Candidates from a set of 15 crystals that contain zirconium are calculated one at a time with PET-MAD-S 1.6 in UPET, until one shows a maximum zone-centre phonon frequency without LO shift of 213.16 cm⁻¹ within 20.00 cm⁻¹. We collect the mean nearest-neighbour distance of the candidates, taken from earlier calculations, in the following table.

```
candidate   structure  mean nearest-neighbour distance (Å)
Zr2Hf2CuAu       C2/m                               2.8910
Zr2SiC           Pmm2                               2.4714
ZrZnCu2Se4      I-42m                               2.4427
ZrNbRuC         P-6m2                               2.3668
ZrTi2N3          P2/m                               2.1617
Zr2GaSb3        P-4m2                               2.9241
Zr3Ag3Hg2        Pmm2                               2.9562
Ba2ZrHfTe6      P-3m1                               3.0803
ZrTi2WSi8        Amm2                               2.4994
ZrSnSe2S2          Cm                               2.6133
ZrTa4C5          C2/m                               2.2344
BaZrSeO2       P4/mmm                               2.4237
ZrTa7Si8         Pmmm                               2.5858
Zr3WSi4            Pm                               2.5400
ZrGa3          I4/mmm                               2.8025
```

Earlier results for crystals that contain zirconium show that those with a larger mean nearest-neighbour distance mostly have a lower maximum zone-centre phonon frequency without LO shift, and this trend guides the choice among the candidates.

We start with ZrZnCu2Se4, whose maximum zone-centre phonon frequency without LO shift comes out at 258.58 cm⁻¹. Being above the target, this points to a crystal with a larger mean nearest-neighbour distance, and Zr3WSi4, at 2.5400 Å, yields 429.48 cm⁻¹. Contrary to the rule of thumb, Zr3WSi4 lands further from the target, which shows that mean nearest-neighbour distance is not all that counts. The search goes on. To bring the value down, we select Zr2GaSb3, whose mean nearest-neighbour distance of 2.9241 Å is larger, and obtain 188.27 cm⁻¹. The straight line through the last two results meets the target at a mean nearest-neighbour distance of about 2.8845 Å, so Zr2Hf2CuAu, with 2.8910 Å, comes next. It gives 213.76 cm⁻¹. This crystal therefore matches the target of 213.16 cm⁻¹, and the search stops after four runs.